Search over biaxial strain in the (0001) plane for a wanted minimum optical phonon frequency of AlAgTe2 (P-3m1)

Here the biaxial strain in the (0001) plane is varied until the calculated minimum optical phonon frequency of AlAgTe2 (P-3m1) lies within 1 cm⁻¹ of 63 cm⁻¹. All runs use PBEsol in SIESTA 5.4.2. Runs are possible only at the following settings: -1.5, 0, +1.5 and +3 %.

The initial run is made at 0 % and returns 57 cm⁻¹. Because the result is too low and one run cannot tell which way to go, +1.5 % is tried as a second setting, giving 59 cm⁻¹. The last step moved the value in the right direction but not far enough, so the next run goes further, to +3 %, and gives 63 cm⁻¹. This result lies within the tolerance around the target of 63 cm⁻¹, so the search stops here after three runs.